# Finding the share of Si replaced by As that gives NiPt3Si4 (Pm) a target distance to the site's neighbours

The target here is a distance to the site's neighbours of 2.6389 Å for NiPt3Si4 (Pm), accepted within 0.0020 Å. Runs at different values of the share of Si replaced by As are calculated with PBEsol in CP2K 2026.2 until one meets it. Runs are available only at the following settings: 0, 6.25, 12.5 and 25 %.

The search starts at 25 %, where the result is 2.6529 Å. Because the first run was made at an extreme setting and came out too high, every remaining choice lies on one side of it. The workflow therefore moves to 6.25 %, and this run returns 2.6326 Å. A straight line through the last two runs reaches the target at about 12.1 %. The nearest available setting is 12.5 %, which gives 2.6378 Å. With this result inside the tolerance, the workflow stops, having used three runs in total.

The table below lists every run described above, in the order in which it was made.

```
share replaced (%)  mean distance to neighbours (Å)
25                                           2.6529
6.25                                         2.6326
12.5                                         2.6378
```